Search for the pressure that brings the volume per atom of PbS (rock salt) to 24.92 Å³, within 0.10 Å³, using PBEsol calculations in CP2K. Calculations are limited to the settings 0, 1.5, 3 and 4.5 GPa.

Began at 0 GPa and got 26.44 Å³. As the value is too high and pressure lowers the volume per atom, the search moves to 1.5 GPa. This gives 25.79 Å³.

The last two runs, joined by a straight line, meet the target at roughly 3.5 GPa. Using 3 GPa, the nearest available, gives 25.22 Å³. Moving on in the same direction to 4.5 GPa, since the last step fell short, gives 24.68 Å³. Result: no setting found. 3 GPa and 4.5 GPa bracket the target of 24.92 Å³ but both miss it by more than the tolerance, and no setting lies between them. Best is 4.5 GPa (24.68 Å³). Linear estimate for the target: about 3.8 GPa.